Which pressure brings the volume per atom of Mg (hcp) to 17.5 Å³? We accept results within 0.4 Å³. Each run is done with the unnamed plane-wave code at the PBEsol level. Only the settings -2, -1, 0, 0.9, 2.1, 4.5, 15, 22.5 and 30 GPa are available for runs.

Starting point: 0 GPa. This gives 22.5 Å³.

The search stands at a value that is too high. It is known that pressure lowers the volume per atom. Following that, the next setting is 0.9 GPa. It gives 22.0 Å³.

A straight line through the last two runs reaches the target at about 9.00 GPa. The nearest available setting is 4.5 GPa, which gives 20.4 Å³.

A linear estimate from the last two points puts the target near 11.02 GPa. We run 15 GPa, the closest setting. It gives 17.6 Å³.

This matches 17.5 Å³ within the tolerance. No further runs are needed.

The runs above are summed up in the next table. Rows follow the order of the runs.

| pressure (GPa) | volume per atom (Å³) |
|---|---|
| 0 | 22.5 |
| 0.9 | 22.0 |
| 4.5 | 20.4 |
| 15 | 17.6 |